### Locating the biaxial strain in the (0001) plane that yields a desired minimum direct gap for LaSb5O12 (R-3m)

The aim is a minimum direct gap of 3.09 eV (tolerance 0.01 eV) for LaSb5O12 (R-3m), to be reached by varying the biaxial strain in the (0001) plane. Calculations use LDA in CP2K 2026.2. Prior relaxation of the structures used PBEsol. No setting other than 0, +0.5, +1 and +1.5 % can be sampled.

A first calculation at +1.5 % returns 2.99 eV. The opening run at the edge of the range produced a value that is too low. With one side excluded, the search continues at +1 %, which yields 3.05 eV.

A straight line through the last two runs reaches the target at about +0.67 %. The nearest available setting, +0.5 %, gives 3.09 eV. The search is complete after three runs, since this value matches the target within the tolerance.